### Searching crystals with the half-Heusler structure for a wanted longitudinal speed of sound

Among 9 crystals with the half-Heusler structure, which one reaches a longitudinal speed of sound of 5.735 km/s, within 0.090 km/s? We calculate the longitudinal speed of sound with PET-OMat-S in UPET, candidate by candidate. For each candidate, earlier calculations provide the mean nearest-neighbour distance. These values are collected below.

```
candidate  mean nearest-neighbour distance (Å)
GaInPt                                    2.72
NbNiSi                                    2.46
VRuSb                                     2.62
ZrCoAs                                    2.53
ZnCuP                                     2.46
CuAgPt                                    2.55
InAgAu                                    2.82
TaGaPt                                    2.62
LiCdN                                     2.33
```

Among crystals with the half-Heusler structure, a larger mean nearest-neighbour distance mostly goes with a lower longitudinal speed of sound. Earlier results show this. It guides which candidate to try next.

First candidate: VRuSb, with a longitudinal speed of sound of 5.003 km/s. Too low. The next choice is ZrCoAs, whose mean nearest-neighbour distance is smaller, at 2.53 Å. Its result is 5.698 km/s. That crystal meets the target of 5.735 km/s. The search ends after two runs.